### Biaxial strain in the (001) plane and the longitudinal speed of sound of GaP (zinc blende)

This search looked for the biaxial strain in the (001) plane that brought the longitudinal speed of sound of GaP (zinc blende) to 6.192 km/s, within 0.010 km/s, using PBEsol calculations in Quantum ESPRESSO 7.5. Only -2.4, -1.2, 0, +1.2 and +2.4 % were available as settings for the runs.

A first run was made at 0 %, giving 6.120 km/s. The value was below the target. With only one run the direction was unknown, so a second run followed at +2.4 %, giving 5.966 km/s. A linear estimate from the last two runs put the target at about -1.1 %, so the next run was at -1.2 %, the closest setting available. It gave 6.192 km/s. The result matched the target of 6.192 km/s within the tolerance, and no further runs were made.